We look among 12 crystals of space group P3m1 that contain sulfur for one whose formation energy equals −0.50 eV/atom to within 0.02 eV/atom. Each candidate in turn receives a PET-OMat-S+D3(BJ) calculation in UPET 0.3.1. For every candidate the mean atomic mass is already known. The table gives it.

| candidate | mean atomic mass (u) |
|---|---|
| TiSnS4 | 49.14 |
| MoSeS | 68.99 |
| Ga8Se5S3 | 65.55 |
| PtSnS4 | 73.67 |
| TiSnSe2S2 | 64.77 |
| Al3GaIn4Se6S2 | 71.74 |
| In8Se5S3 | 88.10 |
| Zn3CdS4 | 54.60 |
| Al8Se5S3 | 44.18 |
| MgZn2SeS2 | 49.69 |
| MgZnCd2S4 | 55.34 |
| Ga3InSe3S | 74.12 |

For crystals of space group P3m1 that contain sulfur, previous results indicate that mean atomic mass and formation energy mostly rise together, so that a higher mean atomic mass points to a higher formation energy. This serves as a guide in the search. We take Ga8Se5S3 first and obtain a formation energy of −0.61 eV/atom. This result is too low, so we turn to a crystal with a higher mean atomic mass: PtSnS4, whose mean atomic mass is 73.67 u. It gives −0.50 eV/atom. This crystal matches the target −0.50 eV/atom and ends the search after two runs.